The target is a mean nearest-neighbour distance of 2.749 Å for InSb (wurtzite), with a tolerance of 0.020 Å. The setting varied is the share of Sb replaced by As. Each run uses PBEsol in VASP. Calculations are available only at 0, 33.3, 66.7, 83.3 and 100 %.

The first run is at 66.7 %. It gives 2.669 Å. The result is too low. A single run cannot show the direction. The next run is at 83.3 %, and it gives 2.651 Å. The value moved away from the target. So the search turns to 0 %, on the other side. The value there is 2.821 Å. A straight line through the last two runs reaches the target at about 35 %. The nearest available setting is 33.3 %. It gives 2.701 Å. No setting meets the tolerance. The target of 2.749 Å falls between the results for 0 % and 33.3 %. These two settings are neighbours. 33.3 % comes closest, at 2.701 Å. Linear interpolation puts the target at about 20 %.